Among 9 crystals that contain germanium, we seek a minimum direct gap of 2.52 eV, within 0.20 eV. Each trial is one PBE calculation in Quantum ESPRESSO. A separate method, r2SCAN, was used to relax the structures first.

For each candidate, the mean atomic mass is given:

| candidate | structure | mean atomic mass (u) |
|---|---|---|
| Si3GeO8 | P-4 | 24 |
| SiGeN2O | Cc | 29 |
| HfGeO4 | P-6m2 | 53 |
| Ge3N4 | P6_3/m | 39 |
| SiGe5 | P3m1 | 65 |
| ZrGe5N8 | R-3m | 40 |
| CsGeIBr2 | Amm2 | 98 |
| GeSnSeS | R3m | 76 |
| SiGe | P-6m2 | 50 |

Earlier results for crystals that contain germanium show mean atomic mass and minimum direct gap mostly moving in opposite directions: a higher mean atomic mass, a smaller minimum direct gap. The next candidate is chosen accordingly. First, SiGe5. Its minimum direct gap comes out as 0.34 eV. This is too low, so a crystal with a lower mean atomic mass comes next: Ge3N4, with a mean atomic mass of 39 u. It gives 2.20 eV. Too low, so the next pick has a lower mean atomic mass: SiGeN2O, 29 u, giving 3.96 eV. The results so far and the rule guiding the search place the mean atomic mass of the wanted crystal between 29 u and 39 u. No untried candidate lies in this range, so the search ends without a match. The closest result was that of Ge3N4, at 2.20 eV.